For ZnS (zinc blende), the aim is a minimum optical phonon frequency of 468 cm⁻¹, within 1 cm⁻¹. The question is what biaxial strain in the (111) plane gets there, and Stillinger-Weber calculations in LAMMPS 22 Jul 2025 answer it. The search is confined to -2, -1, +1 and +2 %, as these are the only settings at which runs can be made.

The first run, at −2 %, gives 476 cm⁻¹. With the first run at a limit of the range and its value too high, the remaining candidates all lie on one side. Trying +1 % next gives 467 cm⁻¹. That meets the target within the tolerance, so no further runs are needed. Interpolated between the calculated points, the setting for exactly 468 cm⁻¹ comes to about +0.67 %.